**Finding a target longitudinal speed of sound among crystals of two elements**

We search 9 crystals of two elements for a longitudinal speed of sound of 4.8 km/s within 0.1 km/s, running LDA in VASP on one candidate after another.

The following table gives the mean nearest-neighbour distance of the candidates, taken from earlier calculations.

| candidate | structure | mean nearest-neighbour distance (Å) |
|---|---|---|
| TiSi | Cmmm | 2.60 |
| Zn2C | antifluorite | 2.20 |
| AlN | wurtzite | 1.88 |
| Mn3Fe | Cu3Au type | 2.42 |
| AlAg | WC type | 2.74 |
| SiSn | wurtzite | 2.59 |
| PbSe | rock salt | 3.02 |
| ZnO | P4_2/mnm | 1.92 |
| MnFe | P4/mmm | 2.40 |

For crystals of two elements, earlier results link a larger mean nearest-neighbour distance to a lower longitudinal speed of sound in most cases, and the search follows this trend. Starting with Zn2C, we obtain 6.3 km/s. The result exceeds the target. We move to a larger mean nearest-neighbour distance and take Mn3Fe (2.42 Å), which yields 7.8 km/s. Mn3Fe breaks the rule of thumb and moves the value away from the target. Other factors besides mean nearest-neighbour distance clearly matter, so the search proceeds. To bring the value down, we pick a crystal with a larger mean nearest-neighbour distance, PbSe at 3.02 Å. It gives 3.5 km/s. From the last two results, a linear estimate gives a mean nearest-neighbour distance of about 2.84 Å. The closest candidate left is AlAg (2.74 Å), which gives 4.8 km/s. That result matches the target within the tolerance, and this crystal is the one the search looks for.